**Biaxial strain in the (001) plane needed to reach a target density in In3Cu2Au2Sn (Pmm2)**

We look for the biaxial strain in the (001) plane at which the density of In3Cu2Au2Sn (Pmm2) equals 10.05 g/cm³, allowing a tolerance of 0.01 g/cm³. The answer comes from calculations with SevenNet-0 in SevenNet. For this question, results exist at -0.5, 0, +0.5 and +1 % only.

At -0.5 %, the starting point, the result is 10.16 g/cm³. Because stretching a crystal usually lowers its density, a result that is too high tells us which side to search on. The next run uses +0.5 % and gives 10.09 g/cm³.

Drawing a straight line through the last two points gives about +1.07 % for the target. The nearest setting we can use is +1 %. It gives 10.05 g/cm³. That result is close enough to the target of 10.05 g/cm³, and no further runs are needed.

The following table gathers the runs from the text above, kept in the order in which they were done.

<table>
<tr><th>strain (%)</th><th>density (g/cm³)</th></tr>
<tr><td>-0.5</td><td>10.16</td></tr>
<tr><td>0.5</td><td>10.09</td></tr>
<tr><td>1</td><td>10.05</td></tr>
</table>